The question for Sr2AlBiO6 (Fm-3m) is this: at which pressure does its band gap come to 1.18 eV, within 0.03 eV? Calculations with r2SCAN+D3(BJ) in GPAW will tell us. All crystal structures had first been relaxed with r2SCAN, and the calculations were then carried out on those structures. The only settings at which we can run the calculation are 0, 3, 6 and 9 GPa.

We begin at 9 GPa, where the calculation yields 1.52 eV. The first run was made at one end of the range of settings, and its value came out too high. Only settings on one side of it are left to try, so we turn next to 6 GPa, which gives 1.35 eV. A linear estimate from the last two runs places the target near 3.0 GPa. The nearest setting we can use is 3 GPa, and there the calculation gives 1.17 eV. Since this is within the tolerance of the target, the search ends at this point.